# Which of the films that contain aluminium has the wanted ionisation energy?

Among 9 films that contain aluminium, we look for one with an ionisation energy of 3.640 eV, within 0.200 eV. The ionisation energy is calculated with PBEsol using Quantum ESPRESSO 7.5, for one candidate after another. Each candidate's mean nearest-neighbour distance has been calculated before, and the values are summarised below.

```
candidate          crystal structure                    film  mean nearest-neighbour distance (Å)
AlGaInN3(001)                   P2_1                   9.8 Å                               1.9022
AlGa2N3(11-20)                  P3m1                   6.3 Å                               1.8579
NaAlGe(100)                   P4/nmm                   4.2 Å                               2.6306
Al6SbAs3P2(10-10)               P31m                   6.0 Å                               2.3868
AlInCdO4(11-20)                  R3m                   6.6 Å                               1.9602
Al2O3(0001)                   P3_121                   8.3 Å                               1.7108
Al3GaO6(11-20)                   R-3                   7.3 Å                               1.8110
Al4C3(11-20)                    R-3m                   6.7 Å                               1.9519
Ba9Al2GaN9(0001)                   –  8 Å, Al at the surface                               2.2068
```

For films that contain aluminium, a larger mean nearest-neighbour distance has mostly gone together with a lower ionisation energy in earlier results. We use this to decide which candidate to try. First we calculate AlGaInN3(001) and obtain 6.133 eV. This is above the target. A larger mean nearest-neighbour distance should help. Al6SbAs3P2(10-10) has a mean nearest-neighbour distance of 2.3868 Å, and its result is 5.378 eV. Too high. NaAlGe(100), with a larger mean nearest-neighbour distance of 2.6306 Å, comes next. It yields 3.141 eV. After three runs, it is worth taking stock. The rule behind the search, together with the values computed so far, places the wanted mean nearest-neighbour distance between 2.3868 Å and 2.6306 Å. None of the candidates left to try has a value in that interval, so the search stops at this point. Of the crystals computed, NaAlGe(100) came closest, at 3.141 eV.